At what pressure would the volume per atom of BN (zinc blende) reach 5.65 Å³, within 0.01 Å³? Calculations with PBEsol in Quantum ESPRESSO were used to find out. Only a fixed set of settings was available for the simulations: 0, 4, 8, 12 and 16 GPa.

A first calculation at 0 GPa yielded 5.87 Å³. With the current value too high, the search drew on a basic fact: pressure lowers the volume per atom. Following it, the next run was made at 8 GPa and gave 5.75 Å³. Fitting a straight line to the last two runs gave an estimate of about 14.7 GPa. The closest available setting was 16 GPa, and it yielded 5.65 Å³. That settled it. The result lay within the tolerance, and three runs had been enough.

Each run mentioned above is listed here in the order in which it was done.

| pressure (GPa) | volume per atom (Å³) |
|---|---|
| 0 | 5.87 |
| 8 | 5.75 |
| 16 | 5.65 |